At which strain along [11-20] under uniaxial stress does the band gap of Ga2SeS (P-6m2) reach 1.21 eV, within 0.01 eV? To answer this, calculations with PBE+D3(BJ) in GPAW are run at several settings. Runs can be made at -2.4, -1.6, -0.8 and 0 %, but not at values in between or beyond these.

The first run, at -0.8 %, gives 1.07 eV.

This is too low, and a single run does not tell us which way to move, so a second run is made at -2.4 %. It gives 1.21 eV.

With this result inside the tolerance, the search stops, having taken two runs in total.